# Searching crystals of space group R-3m for a target effective electron mass

The search asks which of 10 crystals of space group R-3m has an effective electron mass of 0.421 mₑ, within 0.030 mₑ. The effective electron mass is calculated with r2SCAN in VASP, one candidate at a time.

The following table lists the candidates together with their band gap, which earlier calculations had already provided.

```
candidate   band gap (eV)
LaZnPO                1.5
ZrHf3O8               4.1
CsLaSe2               2.5
Sc4Cu3AgO8            2.4
CuSbF4                1.2
LaY3Zr4O14            3.7
AuIrS2                1.3
Li4MgP2               1.2
YGaN2                 2.0
CsLuSe2               2.2
```

For crystals of space group R-3m, earlier results show that the band gap and the effective electron mass mostly rise together, with a larger band gap usually meaning a larger effective electron mass. This pattern guided which candidates were tried. Calculating Sc4Cu3AgO8 first yields an effective electron mass of 0.671 mₑ. Being above the target, this calls for a smaller band gap. The next candidate is therefore LaZnPO, whose band gap of 1.5 eV leads to 0.285 mₑ. According to a linear estimate based on the last two results, a band gap of about 1.8 eV should meet the target. Of the remaining candidates, YGaN2 lies closest at 2.0 eV, and the calculation returns 0.429 mₑ. This crystal is the one that was looked for, and the search stopped here.